The band gap of 12 crystals that contain tellurium is calculated one by one with PBE0@PBE in GPAW 26.7.0 until one comes to 1.839 eV within 0.080 eV. Before these calculations, all structures had been relaxed with PBE. Candidates listed with their known mean atomic mass:

```
candidate    structure  mean atomic mass (u)
BaMgTeSe           R3m                  92.1
BeCd3Te2Se2       P3m1                  94.9
Ga2Tl2Te3Se       Cmcm                 126.2
MgTe         NiAs type                  76.0
Na2TeO4           Fddd                  33.9
GeTe               R3m                 100.1
TlBiTe2           R-3m                 167.1
ZnPbTeSe          P3m1                 119.8
Mg3ZnTeS3         Amm2                  45.3
Rb2TeBr6         Fm-3m                  86.4
MgTe         rock salt                  76.0
ZnCd2Te2S           Cm                  96.2
```

In earlier results for crystals that contain tellurium, those whose mean atomic mass is higher mostly have a smaller band gap. The selection follows this rule, restricted to crystals that contain tellurium.

A first calculation for BaMgTeSe yields 3.095 eV.

This is too high, so a crystal with a higher mean atomic mass is next: Ga2Tl2Te3Se, with 126.2 u. It gives 1.634 eV.

By linear estimate from the last two results, the target lies near a mean atomic mass of 121.4 u. The closest remaining candidate, ZnPbTeSe at 119.8 u, gives 1.825 eV.

With this result the crystal meets the target of 1.839 eV, after three runs in all.